The aim is a band gap of 2.620 eV, within 0.200 eV, among 17 crystals that contain lead. Each candidate gets its own r2SCAN calculation in VASP 6.6.1. Relaxation of the structures was done separately, with PBEsol, ahead of these runs.

The mean atomic mass of each candidate is already known and is listed below.

```
candidate    structure  mean atomic mass (u)
KPbSb           P4/nmm                   123
SnPb3Se4         Pm-3m                   132
Fe3Co3Pb2C2      P-4m2                    78
Pb7TeSe6          C2/m                   147
CaHfSnPbO6        Pmm2                    64
SiGePbC            R3m                    80
Hg3PbTe4            Cm                   165
BaTi2PbO6         P4mm                    54
Cs2SnPbI6         P4/m                   135
ZrAl2PbO6         Imm2                    45
ScNbPb2O6       P4/mmm                    65
TiNbPb2O6         Amm2                    65
GePbB2O6           R-3                    40
HfSiGePbO8        Imm2                    51
ZnPbBi2O6           R3                    79
TiSiPb2O6        Fm-3m                    59
SiGe2Pb           P3m1                    95
```

For crystals that contain lead, past results show a higher mean atomic mass usually together with a smaller band gap. Candidates are picked accordingly.

A first calculation on HfSiGePbO8 returns 1.262 eV.

Below target, so the next pick is GePbB2O6, whose mean atomic mass, 40 u, is lower. Result: 4.297 eV.

A linear estimate from the last two results places the target near a mean atomic mass of 46 u. The closest remaining candidate is ZrAl2PbO6 (45 u), which gives 2.700 eV.

The search ends with ZrAl2PbO6, which gives 2.700 eV, close enough to 2.620 eV.